## Which pressure gives AlGaSe5 (I-4) the wanted birefringence

Finding the pressure at which the birefringence of AlGaSe5 (I-4) is -0.706, within 0.003, took several r2SCAN calculations in the unnamed plane-wave code, which I describe below. The settings open to us are 0, 0.5, 1, 1.5 and 2 GPa, and no other values can be run.

The first setting was 0 GPa, with a result of -0.647.

With the first run at the very end of the range and its value too high, there was just one direction left to go. 1 GPa came next and gave -0.675.

A linear estimate from the last two runs gives roughly 2.11 GPa, and since 2 GPa is the nearest available setting, I ran that and obtained -0.705.

Since this lies within the tolerance, the search was complete after three runs.